Problem: at which strain along [110] under uniaxial stress does the density of Sr2MnO4 (I4/mmm) reach 5.581 g/cm³, within 0.006 g/cm³? We answer this with PBEsol calculations in VASP 6.6.1. Calculations are available only at the following settings: -2, -1, 0, +1 and +2 %.

Starting at -2 %, the calculation yields 5.622 g/cm³.

The value so far is too high. Because stretching a crystal usually lowers its density, the next setting should lie on the side this indicates, so we try 0 %. It gives 5.563 g/cm³.

A straight line through the last two runs reaches the target at about -0.6 %. The nearest available setting is -1 %, which gives 5.593 g/cm³.

Both neighbours, -1 % and 0 %, miss the target of 5.581 g/cm³, although it lies between their results. The nearer is -1 %, with 5.593 g/cm³. By linear interpolation, the target would be met at about -0.6 %.